### Setting the volume per atom of Zr3HfS8 (P1) through the strain along [100] under uniaxial stress

For Zr3HfS8 (P1), the aim is to find the strain along [100] under uniaxial stress at which the volume per atom becomes 21.014 Å³, within 0.010 Å³. This was done with GFN1-xTB, using tblite 0.8.0. Keep in mind that we can run it at -2.4, -1.6, -0.8 and 0 %, and at no other setting.

I started at 0 %, which gave 21.179 Å³. Up to now the value is too high. It is known that stretching a crystal usually gives it more volume. Following that, the search moves on to -0.8 %, where the result is 21.102 Å³. The linear estimate from the two latest runs is about -1.71 %. At -1.6 %, the nearest setting available, the result was 21.018 Å³. This result is close enough to 21.014 Å³, so no further runs are needed. The search took three runs in total.